Using WC in SIESTA, we search for the biaxial strain in the (001) plane that gives Co3SnC (Pm-3m) a mean nearest-neighbour distance of 2.0484 Å, within a tolerance of 0.0020 Å. Calculations can be done at -2.4, -1.2, 0, +1.2 and +2.4 % and at no other settings.

We start at 0 % and get 2.0653 Å. We are too high at the moment. Recall that stretching a crystal usually moves its atoms apart. Following that, we try -2.4 % next, which gives 2.0325 Å.

Going by a straight line through the two latest runs, the target sits at about -1.2 %. We run at -1.2 % and obtain 2.0488 Å. This lands close enough to 2.0484 Å, and we stop.